### Finding a target effective electron mass among crystals of four elements

Among 11 crystals of four elements, one with an effective electron mass of 0.178 mₑ, within 0.020 mₑ, was sought. Each candidate was calculated in turn with WC in SIESTA.

For each candidate, the band gap from earlier calculations is given here.

| candidate | band gap (eV) |
|---|---|
| Cd4TeSeS2 (Pm) | 0.418 |
| ZnCdGeO4 (Imma) | 0.481 |
| Mg5HgSe2S4 (P3m1) | 1.364 |
| Ba3Ti2PbO9 (Cmmm) | 1.099 |
| TiCu2HgS4 (I-42m) | 0.451 |
| Mg2Ge5SnO8 (Pm) | 1.066 |
| Sc2SiGeO7 (Cm) | 4.484 |
| Ba4ZrSnO8 (C2/m) | 3.128 |
| Ba4HfSnO8 (C2/m) | 3.106 |
| MgHgSi2S6 (R3) | 1.289 |
| ZrTi2SnO8 (Imm2) | 1.638 |

The choice of the next candidate was guided by earlier results for crystals of four elements: in these, a larger band gap was mostly found together with a larger effective electron mass.

First, Ba4ZrSnO8 was calculated, giving 0.473 mₑ.

To bring the value down, a smaller band gap was needed. Ba4HfSnO8, with a band gap of 3.106 eV, came next and gave 0.458 mₑ.

The value exceeded the target, so the search moved to a smaller band gap, taking ZrTi2SnO8 (1.638 eV). It gave 0.665 mₑ.

ZrTi2SnO8 did not follow the rule of thumb, and its result lay further from the target. The band gap was thus not all that counted, and the search went on. To bring the value down, a smaller band gap was needed. ZnCdGeO4, with a band gap of 0.481 eV, came next and gave 0.182 mₑ.

The search ended here, since this crystal was the one being looked for.